**Locating a target elastic constant C44 among crystals that contain lead**

Among 15 crystals that contain lead, the search is for one with an elastic constant C44 of 23 GPa within 2 GPa, using MACE-MPA-0 calculations in MACE 0.3.16, one candidate at a time. The table below lists the formation energy for each candidate, taken from earlier calculations.

```
candidate           formation energy (eV/atom)
EuTi2PbO6 (P4/mmm)                       −2.88
BePbS2 (R-3m)                            −0.35
PbSb2O6 (P-31m)                          −1.61
Si2Ge3Pb (I-4m2)                          0.16
YPbPS (P4/mmm)                           −1.01
FePb2H6 (Fm-3m)                           0.15
ZrTaPb2O6 (Fm-3m)                        −2.40
GeSnPb2 (P-4m2)                           0.23
ZrHfPb2O6 (R3m)                          −2.66
Ba2TiPbO6 (P4mm)                         −2.53
Nb6GaPb (Pm-3)                           −0.05
MnPbAsP (P3m1)                            0.11
Li2SnPbO4 (P-6m2)                        −1.58
LiOsPb2O6 (Fm-3m)                        −1.35
Nb6InPb (Pm-3)                            0.04
```

For crystals that contain lead, earlier results point to a link: a higher formation energy usually comes with a lower elastic constant C44. The search uses this as a guide.

The first candidate is ZrTaPb2O6, with an elastic constant C44 of 44 GPa.

The value lies above the target, so the search turns to a higher formation energy and takes LiOsPb2O6, at −1.35 eV/atom. This gives 42 GPa.

Since the result is above the target, the next candidate has a higher formation energy. The choice is BePbS2 (−0.35 eV/atom), which gives 18 GPa.

With the result too low, YPbPS is chosen for its lower formation energy of −1.01 eV/atom. It yields 23 GPa.

Its value matches the target of 23 GPa within the tolerance, so the search ends here.